The question for BaTeCNCl (P2_1/m) is which biaxial strain in the (100) plane puts its minimum direct gap at 3.32 eV, allowing 0.02 eV either way. We find out with HSE06@PBE calculations in GPAW 26.7.0. The geometries were not relaxed in this step, but earlier with PBE. The settings available for the runs were -2.4, -1.2, 0, +1.2 and +2.4 %, and no others.

At 0 %, the first calculation gives 3.54 eV. The value is above the target. With only one run we cannot tell which direction helps, so we try +2.4 % as well, which gives 3.74 eV. A linear estimate from the last two runs puts the target near -2.6 %, so we run at -2.4 %, the closest setting available, and get 3.33 eV. That is close enough to the target of 3.32 eV, and the search stops after three runs.